Which of 11 crystals of space group C2 that contain carbon has a density of 4.066 g/cm³, within 0.300 g/cm³? We calculate the density one candidate at a time with PET-OMat-S in UPET. For each candidate we already know the mean atomic mass, as listed below.

| candidate | mean atomic mass (u) |
|---|---|
| Si3Pb2C5 | 55.9 |
| Si11C | 26.7 |
| Si6Ge5C | 45.3 |
| Zr2HfCN2 | 66.8 |
| Si4C | 24.9 |
| GeSnPb6C4 | 123.5 |
| Si6GeC5 | 25.1 |
| Ta3Nb3C4N2 | 74.8 |
| MgZn3C4N8 | 23.8 |
| Si5SnC6 | 27.6 |
| NbW2CN2 | 83.4 |

The choice of candidates follows earlier results for crystals of space group C2 that contain carbon, in which those with a higher mean atomic mass mostly show a higher density.

1. We begin with Si3Pb2C5 and obtain a density of 7.024 g/cm³.
2. Too high, so we pick Si5SnC6, with a lower mean atomic mass of 27.6 u, and get 4.048 g/cm³.

This crystal meets the target of 4.066 g/cm³, so the search ends after two runs.